Pressure of WC (P-6m2) as a function of uniaxial strain along x

We search for the uniaxial strain along x that brings the pressure of WC (P-6m2) to -3.0 GPa within 0.7 GPa, using PBE in the unnamed code. The available runs cover -3, -2.5, -2, -1.5, -1, -0.5, +0.5, +1, +1.5, +2, +2.5 and +3 % and no settings in between.

The search begins at -2.5 %, which gives 9.9 GPa. The current result is too high, and stretching a crystal lowers the pressure in it. The search therefore tries -0.5 % next and obtains 1.9 GPa. A straight line through the last two runs reaches the target at about +0.73 %. The nearest available setting is +0.5 %, which gives -1.8 GPa. The straight line through the two latest runs hits the target at about +0.82 %. We take +1 %, the nearest setting, and obtain -3.5 GPa. That result meets the tolerance, and the search ends after four runs.